Using CP2K with PBE+D4, the elastic constant C11 is calculated for one candidate at a time, to find which of 14 crystals that contain sulfur has a value of 69.43 GPa, within 2.00 GPa. The mean nearest-neighbour distance of each candidate is already known from earlier calculations and is listed in the table below.

| candidate | mean nearest-neighbour distance (Å) |
|---|---|
| Al4TeSe2S (P3m1) | 2.4744 |
| Li2S (antifluorite) | 2.4411 |
| GaInS2 (P-6m2) | 2.4456 |
| Al2SeS (P-6m2) | 2.3825 |
| CdS (zinc blende) | 2.5517 |
| Zn3HgSe2S2 (P3m1) | 2.4176 |
| Cu2S (antifluorite) | 2.3826 |
| Zn2SeS (P-4m2) | 2.3744 |
| K3SbS4 (I-43m) | 2.6763 |
| La2Se2S (P-6m2) | 2.9007 |
| ZnHgS2 (P-4m2) | 2.4023 |
| Li4SeS (R-3m) | 2.4860 |
| In2SeS (P-6m2) | 2.6037 |
| In4TeSe2S (P3m1) | 2.6869 |

For crystals that contain sulfur, previous calculations suggest that a larger mean nearest-neighbour distance usually goes together with a smaller value of the elastic constant C11. The search made use of this trend. The first candidate is GaInS2, and its elastic constant C11 comes out as 93.03 GPa. Since the result is above the target, a crystal with a larger mean nearest-neighbour distance is chosen next. This is In2SeS, whose mean nearest-neighbour distance is 2.6037 Å, and it gives 70.28 GPa. This result is close enough to the target of 69.43 GPa, so the search ends with this crystal after two runs.